The goal is a band gap of 2.4 eV, within 0.1 eV, among 14 crystals that contain tin. The candidates are calculated one by one with r2SCAN+D3(BJ)-ATM in the unnamed code. Earlier calculations already give the volume per atom of each candidate, as listed in the table below.

| candidate | structure | volume per atom (Å³) |
|---|---|---|
| Sn4Se5S3 | Cm | 25.36 |
| ZnSnN2 | P-6m2 | 14.62 |
| MgSnO2 | P4_2mc | 16.98 |
| Cs4GeSnI7Cl5 | P1 | 39.00 |
| Cu2AgSn | P-6m2 | 17.51 |
| In2CuSnO6 | P-6m2 | 12.41 |
| LaAuSn | P6_3mc | 26.01 |
| Mg3CdSiSnO8 | R3m | 10.98 |
| SnO2 | I4_1/amd | 13.53 |
| TiSnO4 | I4_1md | 11.21 |
| ZnCuAgSnS4 | I-4 | 21.05 |
| ZnAg2SnS4 | I-4 | 22.68 |
| KLaSn2O6 | P4/mmm | 13.30 |
| SiSn7 | P3m1 | 32.87 |

To pick candidates, we rely on what earlier results for crystals that contain tin show: those with a larger volume per atom mostly have a smaller band gap. A first calculation for Mg3CdSiSnO8 gives a band gap of 2.6 eV. Because the result is too high, we choose KLaSn2O6 next, whose volume per atom of 13.30 Å³ is larger. Its value is 2.4 eV. This crystal therefore fulfils the search, which ends after two runs.